Picking one of the crystals of space group R-3m by its volume per atom

This section searches 10 crystals of space group R-3m for one with a volume per atom of 31.49 Å³. A deviation of 0.90 Å³ is allowed. Each candidate is calculated separately with PBE in the unnamed code.

The following table gives the mean atomic mass of each candidate, which is already known.

```
candidate,mean atomic mass (u)
Na3Te2,64.83
RbBr3,81.30
LiNbO3,29.57
Ti2Tl,100.04
Mg2O,21.54
Al2Ga3N5,33.32
Al3Ru4,69.32
Te3O7,49.48
Cu2H,42.70
BeSi,18.55
```

The choice of candidate follows earlier results. For crystals of space group R-3m, the mean atomic mass and the volume per atom mostly rise together.

First, RbBr3 is calculated. The result is 38.73 Å³.

The last result is above the target. So I looked for a lower mean atomic mass. Na3Te2 has a mean atomic mass of 64.83 u and gives 31.30 Å³.

This crystal meets the target. No further candidates need to be checked.